There are 8 crystals that contain iridium. We need one with a Grüneisen parameter of 1.695 within 0.020. Each candidate is run separately with r2SCAN in VASP. The table lists the bulk modulus for each candidate, from earlier calculations.

| candidate | structure | bulk modulus (GPa) |
|---|---|---|
| IrSbTe | P2_13 | 134 |
| IrSbS | P2_13 | 152 |
| Ni3IrSi8 | Pm-3m | 177 |
| NiIr3Si8 | Pm-3m | 193 |
| PtIrSi | half-Heusler | 260 |
| Co3IrSi4 | R3 | 250 |
| IrSbSe | P2_13 | 143 |
| NiIrSi4 | P4/mmm | 182 |

Earlier results on crystals that contain iridium are used here. In that group, the Grüneisen parameter is mostly larger where the bulk modulus is higher.

We start with IrSbS. Result: 1.465.

The result is below target. We move to a higher bulk modulus and pick NiIr3Si8 (193 GPa). Result: 1.704.

That matches the target of 1.695. This is the crystal sought.